Among 9 crystals that contain phosphorus, we want one with a minimum direct gap of 2.21 eV, give or take 0.07 eV. The calculations use vdW-DF-cx in SIESTA and treat one candidate per run. Earlier calculations give the volume per atom of each candidate, listed in the table below.

<table>
<tr><th>candidate</th><th>volume per atom (Å³)</th></tr>
<tr><td>GaIn5P6 (P-4m2)</td><td>25.3</td></tr>
<tr><td>GaAsP2Se6 (R3)</td><td>25.0</td></tr>
<tr><td>Sr2PH (P3m1)</td><td>28.9</td></tr>
<tr><td>Al3CuP2Se2 (P-4m2)</td><td>21.5</td></tr>
<tr><td>In6AsP5 (R3)</td><td>26.6</td></tr>
<tr><td>NaLi2P (Heusler)</td><td>15.7</td></tr>
<tr><td>Li3P (P6_3/mmc)</td><td>15.2</td></tr>
<tr><td>Li4PCl (R-3m)</td><td>18.6</td></tr>
<tr><td>Mg2PCl (R3m)</td><td>25.8</td></tr>
</table>

In earlier results for crystals that contain phosphorus, the minimum direct gap has mostly been smaller where the volume per atom is larger, so the volume per atom serves as a guide for picking candidates.

Our first calculation, for Mg2PCl, gives a minimum direct gap of 0.29 eV.

Too low, so we choose a smaller volume per atom. The next candidate is NaLi2P (15.7 Å³), which gives 2.20 eV.

Its result is within the tolerance, so the search stops here with this crystal as the answer.